## Matching a required Debye temperature within crystals that contain germanium

The search covers 10 crystals that contain germanium and seeks a Debye temperature of 366.14 K, within 10.00 K. The Debye temperature of each candidate is calculated separately with MACE-MPA-0 in MACE 0.3.16.

For all candidates, the mean atomic mass is already available, as listed below.

```
candidate           mean atomic mass (u)
Si2Ge (I-4m2)                      42.93
In2CdGeAs4 (I-42m)                 89.30
Hf2Co3Si3Ge (Amm2)                 76.74
Si3GePb2C6 (P31m)                  53.61
ZnGeO3 (C2/m)                      37.20
Cd2Ge2Sb3P (C2)                    95.79
Pd2SiGe (Pmn2_1)                   78.39
BeGeN2 (I-42d)                     27.41
NiPt3Si3Ge (Pm)                   100.10
Cu2GeTe3 (Cm)                      97.09
```

Among crystals that contain germanium, a higher mean atomic mass mostly goes with a smaller value of Debye temperature, according to earlier results. The search makes use of this. The calculation for Pd2SiGe, taken first, yields 323.02 K. This result is too low, so the next candidate has a lower mean atomic mass: Hf2Co3Si3Ge, with 76.74 u. It gives 343.87 K. Because the result is too low, Si3GePb2C6 is calculated next. Its mean atomic mass of 53.61 u is lower, and it yields 490.57 K. After three runs, the search is closed without a result. The rule used to guide it, combined with the values found, requires a mean atomic mass between 53.61 u and 76.74 u, and none of the candidates not yet tried lies in that range. Of the crystals computed, Hf2Co3Si3Ge came closest, with 343.87 K.